## Selection by band gap from crystals of space group P-4m2

Target: band gap of 3.5 eV (tolerance 0.1 eV). Candidates: 14 crystals of space group P-4m2. Method: TASK, GPAW 26.7.0, one candidate per run. Structure relaxation was carried out with PBE prior to the calculations reported here. Known values of mean atomic mass for all candidates:

```
candidate   mean atomic mass (u)
SiGe3                         61
ScNbO4                        34
ZnCdSe2                       84
GaAlN2                        31
ZnCdTe2                      108
ZnCdO2                        52
CdZnS2                        60
GaInP2                        62
GaAlSb2                       85
GaAlP2                        40
GaInAsP                       73
Ti2NiPtSi2                    68
Ga2AsP                        61
GaAlAs2                       62
```

For crystals of space group P-4m2, earlier results indicate that the band gap is mostly smaller where the mean atomic mass is higher. Candidates are selected accordingly. The first candidate is Ti2NiPtSi2. Its band gap is 0.7 eV. The value is too low. ScNbO4, whose mean atomic mass is lower at 34 u, is calculated next and gives 2.6 eV. Since the value is below the target, GaAlN2 is chosen for its lower mean atomic mass (31 u). Result: 3.9 eV. The search ended without a match. Based on the results so far and the rule that guided the search, the wanted crystal should have a mean atomic mass between 31 u and 34 u. None of the untried candidates lies in that range. The closest result was that of GaAlN2, at 3.9 eV.